Search among crystals of space group I4/mmm for a crystal with a set density

It is to be found which of 9 crystals of space group I4/mmm reaches a density of 7.6 g/cm³ to within 0.5 g/cm³. For this, BEEF-vdW calculations in VASP 6.6.1 are run on one candidate at a time.

For all candidates, the mean atomic mass is known in advance. The values are given in the following table.

| candidate | mean atomic mass (u) |
|---|---|
| Fe2NiPt5 | 143 |
| WGe2 | 110 |
| AuPt3 | 196 |
| Bi2SeO2 | 106 |
| Sb2SeO2 | 71 |
| P2SeO2 | 35 |
| Ti3Al4 | 36 |
| RuMo2 | 98 |
| As2SeO2 | 52 |

Among crystals of space group I4/mmm, a higher mean atomic mass has mostly been found together with a higher density in earlier results. The choice of the next candidate is guided by this.

A first calculation was made for P2SeO2, giving 4.4 g/cm³. The value is too low. The search moves to a higher mean atomic mass. For As2SeO2, with 52 u, the result is 5.8 g/cm³. The linear estimate based on the last two results is a mean atomic mass of about 74 u. Since Sb2SeO2, with 71 u, comes nearest among the remaining candidates, it was chosen, and 6.7 g/cm³ was found. Drawing a straight line through the last two results gives a mean atomic mass of about 90 u for the target. Among those left, RuMo2 (98 u) is nearest, and it yielded 10.5 g/cm³. At this stage the search is considered complete, with no crystal found. The results so far, read together with the search rule, point to a mean atomic mass between 71 u and 98 u. No untried candidate is located in that range. Of all the results, the one for Sb2SeO2 came closest, at 6.7 g/cm³. The total effort amounted to four runs.